AlCo (CsCl type): finding the biaxial strain in the (110) plane that gives the wanted density

We want the density of AlCo (CsCl type) to be 6.356 g/cm³, give or take 0.008 g/cm³. The setting we change is the biaxial strain in the (110) plane. Each run is a PET-MAD-S 1.6 calculation in UPET 0.3.1. Pick from -0.5, 0, +0.5 and +1 %. Those are the only settings we can run.

First run: at -0.5 %, we get 6.413 g/cm³. The last value was too high. Since stretching a crystal usually lowers its density, the right move is toward 0 %. The result there is 6.358 g/cm³. The search ends here, after two runs, since this result meets the target within the tolerance.